The question was which of 9 crystals that contain oxygen would give a band gap of 4.72 eV, with a tolerance of 0.20 eV. Candidates were calculated one after the other with SCAN+rVV10 in VASP. The calculations started from crystal structures that had been relaxed with PBEsol.

Before the search, the mean atomic mass of every candidate was already known. The values are listed here.

| candidate | structure | mean atomic mass (u) |
|---|---|---|
| NiWO4 | P2/c | 51 |
| GdScO3 | Pnma | 50 |
| Ag6TeO6 | R-3 | 67 |
| Sr3Cu2PbO6 | C2 | 58 |
| Sr3Cu2PbO6 | P-1 | 58 |
| Ba2SrRuO6 | R-3 | 56 |
| GdYSc2O6 | Pmn2_1 | 43 |
| YScO3 | Pnma | 36 |
| GdY3Sc4O12 | Pm | 40 |

The choice of the next candidate followed earlier results for crystals that contain oxygen, in which a higher mean atomic mass was mostly accompanied by a smaller band gap. The search began with Sr3Cu2PbO6 (P-1). Its band gap was calculated as 0.00 eV. Because the last result was too low, GdY3Sc4O12, with a lower mean atomic mass of 40 u, was calculated next and gave 4.79 eV. This was the crystal in question, found after two runs.